### Crystals of three elements with a specified minimum direct gap

Which of the 12 crystals of three elements has a minimum direct gap of 1.55 eV, to within 0.10 eV? Calculations with rSCAN in VASP answer this, taking one candidate at a time. Before the calculations reported here, each structure was relaxed using PBE.

Values of mean atomic mass, already known for all candidates, are as follows.

| candidate | mean atomic mass (u) |
|---|---|
| GeSn5N8 (R-3m) | 56 |
| ZrSiC2 (P3m1) | 36 |
| Hf3N2O3 (Cmcm) | 76 |
| ScAlP2 (R3m) | 33 |
| AlIn4As5 (R3m) | 86 |
| Ag3PO4 (P-43n) | 52 |
| Y2Se2S (P-6m2) | 74 |
| SiGeO4 (Cmmm) | 27 |
| RbAlH4 (I-4m2) | 19 |
| CdPbSe2 (Pmn2_1) | 119 |
| ZnSiN2 (Pna2_1) | 30 |
| SnSiO4 (P6_3) | 35 |

The choice is guided by earlier results for crystals of three elements, in which a higher mean atomic mass was mostly accompanied by a smaller minimum direct gap.

Starting with AlIn4As5, the calculated minimum direct gap is 0.16 eV. Since the value lies below the target, Ag3PO4 is chosen for its lower mean atomic mass of 52 u. It yields 0.65 eV. The value is below the target, which calls for a lower mean atomic mass. SnSiO4, at 35 u, gives 3.55 eV. Too high. Next: ZrSiC2, with a higher mean atomic mass (36 u). Result: 1.45 eV. This is the crystal sought. The search is complete after four runs.